We want the biaxial strain in the (100) plane that brings the in-plane stress of NbAs (I4_1md) to 3.4 GPa, with a tolerance of 0.6 GPa. To find it, we run calculations with HSE06 in the unnamed plane-wave code at several settings. For this exercise, a calculation can be done at -2.4, -1.2, +1.2 and +2.4 %, but not in between or beyond these values.

Our first try is at -2.4 %, and it comes out at -6.8 GPa.

With the result too low, we use a piece of physics: more stretching needs more tensile stress. That puts the next setting at +1.2 %, and the calculation gives 3.2 GPa. The result falls within the tolerance, so the search is finished after two runs.